A sequence of runs with LDA in VASP is carried out to identify the strain along [001] under uniaxial stress at which the band gap of GeO2 (P4_2/mnm) equals 1.72 eV within 0.02 eV. The settings considered here are restricted to -1, 0, +1 and +2 %.

An initial run is made at 0 % and results in 1.61 eV. Since the value is too low and the direction of change is not yet known, a second calculation is carried out at +2 %, yielding 1.41 eV. A linear estimate from the last two runs places the target near -1.1 %. The closest setting available is -1 %, and it yields 1.71 eV. This lies within the tolerance, and the search was concluded after three runs.